# Setting the formation energy of LaIr3 (R-3m) by varying the share of La replaced by Ce

The task is to find the share of La replaced by Ce at which LaIr3 (R-3m) has a formation energy of -0.5385 eV/atom, to within 0.0020 eV/atom. Each run uses LDA in VASP. Runs can only be done at 0, 33.3, 66.7 and 100 %. Nothing in between is available.

At 33.3 %, the first calculation yields -0.5099 eV/atom. The first value lies above the target. Which way to move is not yet known, so a second run follows at 66.7 %, with -0.5187 eV/atom. Right direction, but too short a step. The run at 100 %, further on, yields -0.5380 eV/atom. That is close enough to the target of -0.5385 eV/atom, so the search stops here after three runs.

Below, the runs discussed above are listed in the sequence in which they were performed.

```
share replaced (%)	formation energy (eV/atom)
33.3	-0.5099
66.7	-0.5187
100	-0.5380
```